The search looks among 11 films that contain scandium for one with an ionisation energy of 7.104 eV, within 0.100 eV. Each candidate is calculated in turn with HSE06 in VASP 6.6.1. The crystal structures had been relaxed with r2SCAN before these calculations. Earlier calculations give the band gap of each candidate. The table below lists them.

```
candidate          crystal structure    film  band gap (eV)
ScAl3N4(11-20)                  P3m1   6.4 Å            3.7
Cs2ScCoBr6(10-10)              P-3m1   6.6 Å            2.1
YSc4N5(100)                     I4/m  10.8 Å            1.3
ScInO3(11-20)                    R3m   6.8 Å            3.9
Sc2Ge2Te4Se(010)                  Cm   8.6 Å            1.6
ScNbO4(001)                     P2/c  10.1 Å            4.6
YScN2(100)                    P4/nmm   6.7 Å            1.8
ScAl2GaO6(10-10)               P-3m1  10.9 Å            4.0
ScNiSb(110)             half-Heusler  12.8 Å            0.5
Sc2O3(0001)                     R-3c   4.8 Å            3.5
YSc2AlInN5(010)                 Imm2   9.2 Å            2.1
```

The search was guided by earlier results for films that contain scandium. In these, the ionisation energy is mostly higher where the band gap is larger.

ScNiSb(110) is calculated first. Its ionisation energy comes out as 3.950 eV.

This is too low. A crystal with a larger band gap is next. This is Sc2O3(0001), with a band gap of 3.5 eV. It gives 4.808 eV.

The value is too low. The search moves to a larger band gap. ScNbO4(001), with 4.6 eV, gives 7.735 eV.

From the last two results, a linear estimate gives a band gap of about 4.4 eV. The next candidate is ScAl2GaO6(10-10), with 4.0 eV. It gives 7.053 eV.

The crystal meets the condition. The search took four runs.